# Searching crystals that contain lead for a target minimum direct gap

We look for a minimum direct gap of 1.3 eV, within 0.1 eV, among 10 crystals that contain lead. One crystal is calculated at a time. The method is BLYP, and the program is SIESTA 5.4.2. The input structures had been relaxed with PBE. The mean atomic mass is already known for each candidate. It is listed below.

<table>
<tr><th>candidate</th><th>structure</th><th>mean atomic mass (u)</th></tr>
<tr><td>SrZr2PbO6</td><td>P4/mmm</td><td>57.3</td></tr>
<tr><td>Ba4Zr5PbO15</td><td>Cmmm</td><td>58.1</td></tr>
<tr><td>Al2SnPbO6</td><td>R3</td><td>47.6</td></tr>
<tr><td>Mg3PbS4</td><td>R3m</td><td>51.0</td></tr>
<tr><td>Pb4TeSeS2</td><td>R3m</td><td>137.4</td></tr>
<tr><td>HfPb3F10</td><td>Pmmm</td><td>70.7</td></tr>
<tr><td>BaTi2PbO6</td><td>Pmm2</td><td>53.6</td></tr>
<tr><td>Sn2Pb3Se3S2</td><td>R-3m</td><td>116.0</td></tr>
<tr><td>Pb6SeS5</td><td>P2/m</td><td>123.5</td></tr>
<tr><td>CdPbSeS</td><td>R3m</td><td>107.7</td></tr>
</table>

For crystals that contain lead, earlier data link mean atomic mass and minimum direct gap in opposite directions. A higher mean atomic mass mostly comes with a smaller minimum direct gap. The search follows this link.

The search starts with Ba4Zr5PbO15. The result is 3.3 eV.

This lies above the target. Next is Sn2Pb3Se3S2, whose mean atomic mass is higher, at 116.0 u. Its result is 0.3 eV.

This is too low. So a crystal with a lower mean atomic mass is next: HfPb3F10, with 70.7 u. It gives 3.5 eV.

From a straight line through the last two results, the mean atomic mass should be about 101.8 u. CdPbSeS, with 107.7 u, is the nearest one left. It gives 1.3 eV.

This crystal meets the target. No further candidates were checked.